To locate the biaxial strain in the (100) plane at which Sr2ZrSnO6 (I4/m) attains a minimum direct gap of 4.187 eV within 0.010 eV, we performed PBEsol calculations in GPAW 26.7.0 at several settings. Runs are available at -2.4, -1.6, -0.8 and 0 % and at no other setting.

The search opens with a run at 0 %, which gives 4.101 eV. With the first run placed at the outermost setting and its result below the target, every remaining candidate lies on one side. The next step is -0.8 %, and it gives 4.185 eV. The target of 4.187 eV is thus met within the tolerance, which concludes the search.